Search over biaxial strain in the (100) plane for a chosen minimum direct gap in ZrO2 (P4_2/nmc)

Search over the biaxial strain in the (100) plane for ZrO2 (P4_2/nmc), target minimum direct gap 4.06 eV, tolerance 0.01 eV. Method PBE, program VASP. Runs can be set up at -4.5, -3, -1.5 and 0 %. Intermediate settings are not possible.

Run 1, at 0 %, gives 4.11 eV. The starting setting was the end of the available range, and its value was too high. The search can move in one direction only. Next: -3 %, giving 3.95 eV. A straight line through the last two runs reaches the target at about -0.9 %. Nearest available setting -1.5 %: 4.06 eV. The target was 4.06 eV, and this result is within tolerance. Done.